Here, 16 crystals of four elements are candidates, and the task is to find one whose effective hole mass is 2.45 mₑ, within 0.10 mₑ. Effective hole mass is calculated for each in turn with PBEsol+D3 in SIESTA. The crystal structures had been relaxed with r2SCAN before these calculations. Values of the minimum direct gap from earlier calculations are collected below for all candidates.

| candidate | structure | minimum direct gap (eV) |
|---|---|---|
| AlGa3As3P | Cm | 1.0 |
| K2CaC2O6 | R-3m | 4.4 |
| Cd6TeSe3S2 | Pm | 0.4 |
| AlGaAg2Te4 | I-4 | 0.8 |
| Ba3AsPO8 | R3m | 4.5 |
| Zn3CdHgSe5 | Imm2 | 0.6 |
| AlGa2In3P6 | Pm | 1.2 |
| RbSn2Sb3O12 | R-3 | 1.9 |
| Zn3Hg2SeS4 | R3m | 0.4 |
| AlGaAg2S4 | I-4 | 1.6 |
| AlGaAg2Se4 | I-4 | 0.9 |
| SiGe2SnO8 | C2/m | 1.7 |
| Al2Ga3InN6 | R3 | 2.1 |
| Hg2Ge2N3Cl3 | R3 | 0.4 |
| RbSn2N3O12 | R-3 | 2.5 |
| InSiCN | P3m1 | 1.6 |

Guiding the choice here is a trend from earlier results for crystals of four elements, in which a larger minimum direct gap mostly comes with a larger effective hole mass. First, K2CaC2O6 is calculated, giving 2.22 mₑ. Too low. Next comes Ba3AsPO8, whose minimum direct gap is larger at 4.5 eV, and it gives 2.46 mₑ. This matches the target of 2.45 mₑ within the tolerance, and after two runs the crystal sought has been found.